## Looking among crystals that contain nickel for a set maximum zone-centre phonon frequency without LO shift

One at a time, 9 crystals that contain nickel are calculated with PBE in VASP until one has a maximum zone-centre phonon frequency without LO shift of 375.09 cm⁻¹, within 3.00 cm⁻¹. Each candidate has a known mean nearest-neighbour distance from earlier calculations. They are as follows.

| candidate | structure | mean nearest-neighbour distance (Å) |
|---|---|---|
| In4Ni | Ccce | 2.705 |
| NiBi | NiAs type | 2.689 |
| TaNi2 | I4/mmm | 2.600 |
| KNiF3 | cubic perovskite | 2.208 |
| MgInNi2 | Heusler | 2.681 |
| NiPtRu2 | P3m1 | 2.589 |
| NiRu2 | CdI2 type | 2.620 |
| In2Ni | I4/mcm | 2.754 |
| NiPd | NiAs type | 2.633 |

Earlier results suggest a rule for crystals that contain nickel. Those with a larger mean nearest-neighbour distance mostly show a lower maximum zone-centre phonon frequency without LO shift, and the next candidate is picked accordingly.

1. First candidate: NiBi. It gives 202.97 cm⁻¹.
2. That is too low, so next comes a crystal with a smaller mean nearest-neighbour distance: KNiF3, at 2.208 Å. It gives 375.98 cm⁻¹.

Having found the crystal that meets the target, the search stops after two runs.